At what biaxial strain in the (100) plane does GeSnS4 (I-4) have a minimum optical phonon frequency of 79.8 cm⁻¹, within 0.5 cm⁻¹? HSE06 runs in the unnamed plane-wave code are used to find out. Runs are possible only at 0, +1.5, +3 and +4.5 %.

The first run, at 0 %, gives 83.7 cm⁻¹. Already at an end of the range, the first run gave a value that is too high. That leaves settings on one side only. Next is +3 %, which gives 76.7 cm⁻¹. By a linear estimate, the target lies near +1.7 %. The next run uses the nearest setting, +1.5 %, and returns 79.8 cm⁻¹. Close enough to 79.8 cm⁻¹. The search stops after three runs.